There are 10 point defects in crystals that contain sulfur to choose from. The aim is a change in volume per atom of 3.1 %, within 0.2 %. Candidates are calculated one after the other with PBE+D3 in SIESTA 5.4.2.

Earlier calculations give the distance to the site's neighbours for every candidate. The following table lists them.

```
candidate,crystal structure,defect,mean distance to neighbours (Å)
Cu2ZnSnS4,I-4,12.5% Cl,2.595
Zn2SeS,R3m,14.3% P,2.316
Mg2Hg2SeS3,P3m1,12.5% Al,2.322
ZnCd2SeS2,Imm2,10% In,2.590
ZnHgS2,P3m1,12.5% Sb,2.691
Cd4SeS3,P-43m,"Cl-doped, cell of 32 atoms",2.793
Cd4Se3S,Cm,8.33% As,2.604
SnSeS,P-3m1,"I-doped, cell of 24 atoms",3.072
Ga2SeS,R3m,"Te-doped, cell of 28 atoms",2.673
Zn2CdS3,I-4m2,"Au-doped, cell of 30 atoms",2.476
```

The choice is guided by a trend. For point defects in crystals that contain sulfur, those with a larger distance to the site's neighbours mostly show a larger change in volume per atom.

The starting candidate is Zn2SeS with 14.3% P. The value obtained is 0.1 %.

Too low. We move to a larger distance to the site's neighbours and select Te-doped Ga2SeS, with 2.673 Å. There the value is 3.0 %.

The search is complete after two runs. This is the crystal sought.